### Search for the biaxial strain in the (001) plane that sets the density of Ta (bcc)

This section searches for the biaxial strain in the (001) plane that gives Ta (bcc) a density of 16.652 g/cm³, with a tolerance of 0.020 g/cm³. All runs use optB88-vdW, as implemented in CP2K 2026.2. The available settings are limited to -1.5, -0.75, 0, +0.75 and +1.5 %.

A first calculation at 0 % gives 16.548 g/cm³. The value so far is too low. Since stretching a crystal usually lowers its density, the next setting is −1.5 %, which gives 16.735 g/cm³. Drawing a straight line through the last two results gives about −0.83 % for the target. We use −0.75 %, the nearest available setting, and obtain 16.640 g/cm³. At −0.75 % the value is 16.640 g/cm³, which meets the target of 16.652 g/cm³. The search took three runs.